At which biaxial strain in the (0001) plane does the effective hole mass of MgSnO3 (R-3) reach 1.926 mₑ, within 0.005 mₑ? We answer this with WC calculations in SIESTA. The calculations cover only the settings -1.5, -1, -0.5 and 0 %.

A first calculation at -1.5 % returns 1.826 mₑ. With the first run at the outermost setting and its value too low, all remaining settings lie on a single side. The calculation therefore continues with -1 %, which yields 1.832 mₑ.

The last change points the right way without reaching the target, so we push on to -0.5 %. There we find 1.892 mₑ. A straight line through the two latest runs meets the target near -0.22 %. The closest setting on offer is 0 %. It returns 1.924 mₑ. With this value inside the tolerance, the search stops. It takes four runs in all.